## Search for a target longitudinal speed of sound among crystals of space group P-4m2

We looked for a longitudinal speed of sound of 3.741 km/s, within 0.100 km/s, among 12 crystals of space group P-4m2. One candidate at a time was calculated with PBEsol in GPAW 26.7.0.

Each candidate is listed below with its known mean atomic mass.

```
candidate,mean atomic mass (u)
HfSiC2,57.65
In2SbAs,106.58
Hg2SeS,128.05
HgCdSe2,117.74
Be4Te3Se,62.23
MgHgS2,72.25
AlBP2,24.93
SiGe2Pb,95.14
In2AsP,83.88
GaInAs2,83.60
Si7Ge8Sn,56.02
Co2IN,64.69
```

For crystals of space group P-4m2, earlier results indicate that the longitudinal speed of sound is mostly lower where the mean atomic mass is higher. The choice of candidates follows this trend. For the first candidate, MgHgS2, the longitudinal speed of sound came out as 4.008 km/s. The last result exceeded the target. We therefore moved to a higher mean atomic mass and calculated GaInAs2 (83.60 u), obtaining 4.388 km/s. The value for GaInAs2 moved away from the target, which the rule of thumb did not predict. Other factors besides the mean atomic mass are involved. With the result above the target, we turned to SiGe2Pb, whose mean atomic mass of 95.14 u is higher. It yielded 3.987 km/s. The last two results define a straight line that reaches the target at a mean atomic mass of about 102.22 u. The nearest remaining candidate, In2SbAs with 106.58 u, gave 3.736 km/s. It is therefore the crystal that was looked for. The search required four runs.